**Setting the volume per atom of CoAgPtRu (Pmmm) by varying the pressure**

The question is which pressure gives CoAgPtRu (Pmmm) a volume per atom of 14.00 Å³, with a tolerance of 0.02 Å³. PBEsol calculations in VASP 6.6.1 settle it. The available settings are 0, 1.5, 3 and 4.5 GPa. No other setting can be run.

Starting at 0 GPa, the result is 14.04 Å³. It is known that pressure lowers the volume per atom. Because the current value is too high, the next run used 1.5 GPa and obtained 13.93 Å³. No available setting meets the tolerance. The target of 14.00 Å³ falls between the results of the adjacent settings 0 GPa and 1.5 GPa, with 0 GPa the closer at 14.04 Å³. By linear interpolation the target would be reached at about 0.5 GPa.